To find, among 11 crystals of space group P2_1/m, the one with a band gap of 4.00 eV, within 0.10 eV, I calculated the candidates one by one using LDA in Quantum ESPRESSO 7.5. The crystal structures themselves had been relaxed beforehand with r2SCAN+D3(BJ).

Below is a table of the candidates with their mean atomic mass, known in advance.

```
candidate  mean atomic mass (u)
ScHO2                      19.5
PtWTe4                    148.2
ZrS3                       46.9
HfS3                       68.7
WMoTe4                    131.7
ReWS4                      83.0
AgCSN                      41.5
Mo2TeSe2S                  84.9
ZrSe3                      82.0
W2SeS3                     90.5
AgCNO                      37.5
```

Earlier results for crystals of space group P2_1/m show that those with a higher mean atomic mass mostly have a smaller band gap, and I used this to guide the choice.

To begin with I took AgCNO, which gave 3.03 eV. This was too low, which called for a lower mean atomic mass. I chose ScHO2 at 19.5 u, and the result was 3.94 eV. That makes this crystal the one being looked for, and the search stops here.